The task is to find the biaxial strain in the (111) plane at which CeO2 (fluorite) has an in-plane stress of -3.0 GPa, within 0.5 GPa. The runs use PBEsol in CP2K 2026.2. The set of possible settings is fixed. It consists of -2, -1, +1 and +2 %.

First run: +2 %, giving 4.4 GPa. Because more stretching needs more tensile stress and the current value is too high, the next setting to try is -1 %. This yields -2.7 GPa. That meets the tolerance, and the search stops after two runs.